## Tuning the volume per atom of Si2GeC (Cm) by biaxial strain in the (001) plane

The aim is to find the biaxial strain in the (001) plane at which the volume per atom of Si2GeC (Cm) reaches 14.85 Å³, within 0.03 Å³. This is determined by calculations with PBEsol in VASP. Calculations can be carried out only at the following settings: -1.5, -0.75, 0, +0.75 and +1.5 %.

The initial run is made at 0 % and gives 14.99 Å³.
At this stage the result was too high. It is known that stretching a crystal usually gives it more volume. Accordingly, the search moved to -0.75 %, where the calculated value was 14.85 Å³.
This satisfies the tolerance. In total the search comprised two runs.